## Searching among films with (110) faces for a crystal with a chosen work function

The question here is which of 14 films with (110) faces has a work function of 4.334 eV, within 0.090 eV. The work function is calculated for one candidate at a time with AM05 in SIESTA. The table below lists the mean nearest-neighbour distance of each candidate, as known from earlier calculations.

| candidate | crystal structure | film | mean nearest-neighbour distance (Å) |
|---|---|---|---|
| La2MgCd(110) | – | 11 Å, Mg at the surface | 3.29 |
| LiSc(110) | P4/mmm | 12.5 Å | 2.95 |
| FeNi(110) | P4/mmm | 8.7 Å | 2.43 |
| NiSi(110) | P2_13 | 9.6 Å | 2.30 |
| TiNi2SiGe2(110) | – | 8 Å, Ti at the surface | 2.34 |
| NaBi(110) | P4/mmm | 12.0 Å | 3.36 |
| GaInP2(110) | – | 8 Å, Ga at the surface | 2.51 |
| VFe(110) | CsCl type | 8.0 Å | 2.37 |
| NiRu(110) | P4/mmm | 10.9 Å | 2.50 |
| TiFe(110) | – | 12 Å, Fe at the surface | 2.47 |
| NiSiGe(110) | – | 8 Å, Si at the surface | 2.36 |
| MnCoNiPd(110) | Pmm2 | 8.6 Å | 2.43 |
| Li3Ag(110) | Fm-3m | 4.5 Å | 2.75 |
| InCoCuAu(110) | F-43m | 4.3 Å | 2.59 |

The choice is guided by earlier results for films with (110) faces, where the work function is mostly smaller when the mean nearest-neighbour distance is larger.

The first calculation, for GaInP2(110), yields 5.093 eV.

This is too high, so the next candidate should have a larger mean nearest-neighbour distance. The choice is LiSc(110), whose mean nearest-neighbour distance is 2.95 Å, and it gives 2.404 eV.

From the last two points, a linear estimate suggests a mean nearest-neighbour distance of roughly 2.63 Å. The candidate nearest to this is InCoCuAu(110), with 2.59 Å, and its result is 4.293 eV.

The result matches the target of 4.334 eV within the tolerance, so the search stops with this crystal.